Which of 10 films that contain cadmium has a surface energy of 0.09 J/m², within 0.01 J/m², is settled here by calculating the candidates one after another with PBE in the unnamed plane-wave code.

From earlier calculations, the mean nearest-neighbour distance is available for every candidate. These values appear in the table that follows.

```
candidate           crystal structure    film  mean nearest-neighbour distance (Å)
In4CdAs4S(11-20)                  R3m   8.7 Å                               2.6083
CdTe(10-10)                  wurtzite   8.1 Å                               2.7914
Mg2Cd2TeSe3(11-20)               P3m1  11.0 Å                               2.6161
Zn2Cd2Te3Se(11-20)                R3m   4.4 Å                               2.6049
ZnCdHgTe3(010)                   Imm2   4.6 Å                               2.7018
Cd2Hg2Te3Se(11-20)                R3m   9.3 Å                               2.7423
CdSnTe3(11-20)                    R3m   4.4 Å                               2.8611
Cd3TeS2(11-20)                  P-3m1   8.0 Å                               2.6018
CdSn2O3(100)                     C2/m   4.6 Å                               2.1077
Cd4SeS3(11-20)                   P3m1   8.5 Å                               2.5209
```

Within films that contain cadmium, earlier results show that the surface energy is mostly lower where the mean nearest-neighbour distance is larger. This tendency guides the selection.

First, In4CdAs4S(11-20) is calculated, giving a surface energy of 0.40 J/m². With the value too high, CdSnTe3(11-20) follows, having a larger mean nearest-neighbour distance of 2.8611 Å. It gives 0.01 J/m². The last two results, joined by a straight line, point to a mean nearest-neighbour distance of about 2.8092 Å. With 2.7914 Å, CdTe(10-10) comes closest of the remaining candidates. Its result is 0.17 J/m². After three runs, the search ends without a match. Going by the results so far and the rule that guided the search, the wanted crystal should have a mean nearest-neighbour distance between 2.7914 Å and 2.8611 Å, yet none of the untried candidates falls in that range. The closest result was that of CdSnTe3(11-20), with 0.01 J/m².